We want the biaxial strain in the (001) plane at which Ca4Sb2O (I4/mmm) has a volume per atom of 24.24 Å³, with a tolerance of 0.05 Å³. Each run is a PBEsol calculation in VASP. For this question, the set of allowed settings is fixed: -3, -2, -1 and 0 %.

Run 1 is at 0 % and gives 24.91 Å³. The next run uses −2 % and gives 24.22 Å³. This choice follows from two facts: the value so far is too high, and stretching a crystal usually gives it more volume. This result is within the tolerance, and the search ends after two runs. Exactly 24.24 Å³ would lie at about −1.94 %, by interpolation between the runs.